### Screening crystals that contain gallium by effective hole mass

The effective hole mass should be 0.164 mₑ, within 0.020 mₑ. Candidates: 9 crystals that contain gallium, calculated in turn with PBEsol in VASP. The candidates and their minimum direct gaps, as found in earlier calculations, are as follows.

```
candidate          minimum direct gap (eV)
Ga5As3P2 (R3m)                       0.829
Al4GaAsP4 (R3m)                      1.736
GaInTeS2 (Imm2)                      1.724
Sc4AlGaN6 (C2/m)                     1.452
AlGa4Sb5 (I-4)                       0.294
GaCuSiSe4 (I-4)                      1.426
Sr3Ga2O6 (I4/mmm)                    1.974
Al2GaAs2P (I-4m2)                    1.328
Al3GaInP5 (R3m)                      1.289
```

The choice of candidates follows a trend seen earlier for crystals that contain gallium. Those with a larger minimum direct gap mostly have a larger effective hole mass.

Starting with GaCuSiSe4: 0.341 mₑ. To bring the value down, Ga5As3P2 is chosen for its smaller minimum direct gap (0.829 eV). Result: 0.131 mₑ. To bring the value up, Al3GaInP5 is chosen for its larger minimum direct gap (1.289 eV). Result: 0.327 mₑ. After three runs, no crystal was found. The search rule and the results point to a minimum direct gap from 0.829 eV to 1.289 eV. No remaining candidate lies in that window. Closest so far: Ga5As3P2, with 0.131 mₑ.